Which of 9 crystals that contain lanthanum has a band gap of 2.39 eV, within 0.10 eV? The band gap is calculated for one candidate at a time with PBE in Quantum ESPRESSO 7.5. For each candidate the mean atomic mass is known beforehand:

| candidate | structure | mean atomic mass (u) |
|---|---|---|
| La2ZnP2Te | P-6m2 | 88.79 |
| LaGa2BiO6 | R32 | 58.33 |
| La2AlRuO6 | P4/mmm | 50.19 |
| LaLu2YO6 | R32 | 67.38 |
| LaNbPb2O6 | C2/m | 74.22 |
| La2TiZnO6 | R-3 | 48.71 |
| LaAlO3 | C2/m | 42.78 |
| LaNiAg | P-62m | 101.82 |
| LaAlNi | P-62m | 74.86 |

For crystals that contain lanthanum, earlier results indicate that the band gap mostly falls as the mean atomic mass rises: a higher mean atomic mass usually means a smaller band gap. This informs the selection.

1. Starting with LaAlNi, the result is 0.00 eV.
2. Too low, so the search turns to a lower mean atomic mass, choosing LaAlO3 (42.78 u), which gives 2.43 eV.

This meets the target of 2.39 eV within the tolerance, so the crystal is the one looked for.